To see where the minimum direct gap of Sc2InBN4 (Cm) comes to 0.916 eV within 0.010 eV, I varied the biaxial strain in the (010) plane and calculated each case with PBEsol in the unnamed plane-wave code. Of all the settings, only -1.5, -0.75, 0, +0.75 and +1.5 % are open to me for runs.

The first calculation was at 0 %. It came out at 0.971 eV. The value was above the target. Since a single run doesn't show the direction, I made a second one at −0.75 %, which gave 1.025 eV. The last two runs, joined by a straight line, point to about +0.76 %. I went with +0.75 %, the closest I could do, which gave 0.910 eV. Close enough to the target, so I stopped here.